Screening crystals of three elements for a given effective hole mass

Which of 12 crystals of three elements has an effective hole mass of 0.55 mₑ, within 0.07 mₑ? Candidates are calculated one at a time with mBJ in VASP. The crystal structures had been relaxed with r2SCAN before these calculations. The table below lists the minimum direct gap of each candidate, taken from earlier calculations.

```
candidate                  minimum direct gap (eV)
Cd4Te3Se (Cm)                                1.567
Zn6Te5O (P31m)                               1.119
NaAuTe4 (P2/c)                               1.082
LaNbO4 (Cmmm)                                3.264
ZnTlF3 (cubic perovskite)                    5.401
CdGeAs2 (I-42d)                              0.566
GaInSe2 (I222)                               0.376
V2Zn3O8 (Cmce)                               3.429
Zn4TeSe3 (P3m1)                              1.845
CsBiF4 (R-3m)                                5.862
AgNbO3 (cubic perovskite)                    1.666
GeSnO4 (Cmmm)                                2.963
```

Among crystals of three elements, a larger minimum direct gap has mostly gone together with a larger effective hole mass in earlier results, and the choice was made accordingly.

1. The first candidate is GeSnO4, with an effective hole mass of 1.65 mₑ.
2. The value exceeds the target. Next is GaInSe2, whose minimum direct gap is smaller, at 0.376 eV. The result is 0.50 mₑ.

This crystal is therefore the one that was looked for.